**Locating a prescribed effective hole mass within a set of crystals of four elements**

Which of 15 crystals of four elements has an effective hole mass of 1.10 mₑ, within 0.07 mₑ? Calculations with PBEsol in CP2K 2026.2 are run for one candidate at a time. All calculations start from structures that had been relaxed with LDA.

The band gap of every candidate is known from earlier calculations. The following table collects these values.

```
candidate,structure,band gap (eV)
ZrHfGe2O6,P4/mmm,1.446
ZrTiGe2O6,P4/mmm,1.137
ZrSiGe2O6,P4/mmm,1.127
Ba2TiSnO6,P4/mmm,2.503
BaSr2Zn3O6,C2,2.278
Ga2Cu2Se3S,C2,0.305
Ba2HfTiO6,P4/mmm,2.318
VInPb2O6,Amm2,1.993
AlGaInAs3,Cm,0.626
Al4GaInN6,P3m1,1.595
Al2Cu2Se3S,C2,1.117
KTlH4N2,Pm,0.724
ScZnInO4,R3m,1.798
Al4InBN6,P3m1,1.459
Sc2AlGaO6,P-6m2,3.298
```

The choice among candidates rests on a trend seen earlier for crystals of four elements. There, a larger effective hole mass mostly accompanies a larger band gap.

First, Al4InBN6 is examined. Its effective hole mass is 0.74 mₑ. Too low a value calls for a larger band gap. The candidate VInPb2O6, with 1.993 eV, is calculated next and gives 0.53 mₑ. With VInPb2O6, the value moved away from the target instead of toward it. The band gap does not account for everything. The search is continued. Since the result is too low, a candidate with a larger band gap is chosen. Ba2HfTiO6 has a band gap of 2.318 eV and gives 1.11 mₑ. It meets the target of 1.10 mₑ within the tolerance. The search ends after three runs.